## Finding the biaxial strain in the (001) plane that gives InP (zinc blende) the strain normal to the plane we want

The question here is simple: which biaxial strain in the (001) plane gives InP (zinc blende) a strain normal to the plane of 1.1 %, to within 0.2 %? We answer it step by step with PET-OMat-S+D3(BJ) calculations in UPET 0.3.1. Runs are possible at -2, -1, +1 and +2 %, and at no other settings in between or beyond these.

Starting at +1 %, we obtain -1.2 %. With the value currently too low, we can use the fact that a crystal that is stretched in a plane usually gets thinner across it. This points us to -1 %, which gives 1.1 %. This lies within the tolerance, so the search is finished after two runs.